A screen of crystals that contain caesium for a given volume per atom

This record asks which of 11 crystals that contain caesium has a volume per atom of 28.016 Å³, to within 1.000 Å³. The volume per atom is calculated for one candidate at a time with CHGNet 0.3.0 in the chgnet package.

Known values of mean atomic mass for all candidates:

```
candidate   structure  mean atomic mass (u)
Cs2CdSeSO6        R3m                    53
Cs2GaAgF6       Fm-3m                    56
CsCuCl3      P6_3/mmc                    61
Cs2PtI6         Fm-3m                   136
Cs3Rb           Fm-3m                   121
Cs2AgSbF6       Fm-3m                    61
CsRbVF6         F-43m                    43
CsAlO2          Fd-3m                    48
CsK2ScV2O8      P-3m1                    35
Cs2NiF6         Fm-3m                    49
Cs2PtC2         P-3m1                    97
```

For crystals that contain caesium, earlier results link a higher mean atomic mass to a larger volume per atom in most cases, so candidates were chosen with this in mind.

A first calculation for Cs3Rb returns 105.994 Å³. The value is above the target, so CsRbVF6 is chosen for its lower mean atomic mass of 43 u. Its result is 20.188 Å³. Draw a straight line through the last two results. It reaches the target near a mean atomic mass of 50 u. The closest remaining candidate is Cs2NiF6 (49 u), and it gives 20.525 Å³. As the result falls short of the target, the next candidate has a higher mean atomic mass. CsCuCl3 (61 u) yields 27.871 Å³. This crystal meets the target within the tolerance, and the search finished after four runs.